The uniaxial stress of GePbC2 (P-4m2) as a function of strain along [110] under uniaxial stress

This section reports on a search for the strain along [110] under uniaxial stress at which GePbC2 (P-4m2) attains a uniaxial stress of −2.7 GPa, with a tolerance of 0.3 GPa. All runs use PBE in VASP 6.6.1. It should be noted that results can be obtained only at -2, -1, +1 and +2 %.

The initial run was made at +1 % and produced 1.6 GPa. The value obtained so far is too high. Since more stretching needs more tensile stress, the next run was made at −2 %, which gives −2.9 GPa.

The tolerance is met, and the search is accordingly closed. An interpolation between the runs indicates that a value of exactly −2.7 GPa corresponds to roughly −1.87 %.